## Status of the search among films that contain tellurium for a wanted ionisation energy

I have 11 films that contain tellurium to choose from, and I want one with an ionisation energy of 5.844 eV within 0.040 eV. I compute the ionisation energy for one candidate at a time, with HSE06@PBE in GPAW 26.7.0. Before these calculations, the structures had been relaxed with r2SCAN.

Earlier calculations already provide the band gap of each candidate. I list these values here.

| candidate | crystal structure | film | band gap (eV) |
|---|---|---|---|
| ZnCd2Te3(100) | Imm2 | 8.9 Å | 2.23 |
| MgZn2Te3(100) | Imm2 | 8.7 Å | 2.87 |
| RbInTe2(101) | I4/mcm | 5.6 Å | 2.60 |
| GeTe(11-20) | R3m | 4.2 Å | 1.03 |
| GeSnTe2(010) | Cm | 12.9 Å | 1.00 |
| Zn3TeSeS(100) | Imm2 | 8.1 Å | 2.43 |
| Ca2TeSe(11-20) | R3m | 4.7 Å | 3.31 |
| Pb2TeSe(001) | C2/m | 14.5 Å | 0.95 |
| SnPbTeSe(11-20) | R3m | 8.8 Å | 1.30 |
| MgPb2Te2Se(110) | I4mm | 9.4 Å | 1.18 |
| PbTe(001) | rock salt | 9.7 Å | 1.23 |

To choose the next candidate, I relied on earlier results for films that contain tellurium: in these, a larger band gap mostly comes with a higher ionisation energy.

The first candidate is GeTe(11-20), with an ionisation energy of 4.889 eV. The value is too low. So the next pick is RbInTe2(101), whose band gap is larger, at 2.60 eV. It gives 4.925 eV. Since the result is too low, I moved to Ca2TeSe(11-20), whose band gap is larger at 3.31 eV. The result is 5.869 eV. With this result, I have found the crystal I was looking for, after three runs.